Setting the biaxial strain in the (001) plane to reach a chosen mean nearest-neighbour distance in Ga2HgSe4 (I-4)

This section looks at the mean nearest-neighbour distance of Ga2HgSe4 (I-4). We look for the biaxial strain in the (001) plane where it equals 2.4661 Å, within 0.0006 Å. All runs use PBEsol in GPAW. The runs are limited to -2, -1, 0, +1 and +2 %.

The first run is at -1 %. It gives 2.4633 Å. It is known that stretching a crystal usually moves its atoms apart. The current value is too low, so the next setting was 0 %. This run gave 2.4662 Å. So the target of 2.4661 Å is met within the tolerance. It took two runs. An interpolation between the runs puts the exact value of 2.4661 Å at about -0.03 %.